**Target volume per atom for Sc5InN6 (P2/m): search over biaxial strain in the (001) plane**

The aim is to find the biaxial strain in the (001) plane at which the volume per atom of Sc5InN6 (P2/m) reaches 11.988 Å³, within 0.020 Å³. This is determined by calculations with MACE-MPA-0 in MACE. Runs can be performed at 0, +0.8, +1.6 and +2.4 %, and at no other setting.

Run 1 is made at 0 % and gives 11.693 Å³. It is known that stretching a crystal usually gives it more volume. As the value was too low, the search moved to +1.6 %, and the result was 11.988 Å³. The result agrees with the target of 11.988 Å³ within the tolerance, so no further runs were made.